A longitudinal speed of sound of 6.2 km/s, within 0.1 km/s, is the target of this search among 8 crystals that contain iron. For each candidate, the longitudinal speed of sound is obtained from a separate PET-OMat-S calculation in UPET.

The mean nearest-neighbour distance of each candidate, known from earlier calculations, is listed below.

```
candidate       structure  mean nearest-neighbour distance (Å)
FeNi2Pt              Pmma                                2.501
FeCo2Ni             I-4m2                                2.495
Fe5Co3Pd2          P4/mmm                                2.520
HfMn3Fe3Si4Ge2         P1                                2.434
MnFe3                C2/m                                2.478
Fe6Co                C2/m                                2.455
Li2FeP2Te6           P312                                2.567
MnFe2Pt5           I4/mmm                                2.737
```

Candidates are selected using a trend found in earlier results for crystals that contain iron: those with a larger mean nearest-neighbour distance mostly have a lower longitudinal speed of sound.

A first calculation is made for FeNi2Pt, yielding 4.9 km/s. A smaller mean nearest-neighbour distance is sought in the next candidate because the last result lies below the target. This leads to HfMn3Fe3Si4Ge2, with 2.434 Å, which gives 6.2 km/s. This crystal is therefore accepted as the one looked for, and the search is concluded.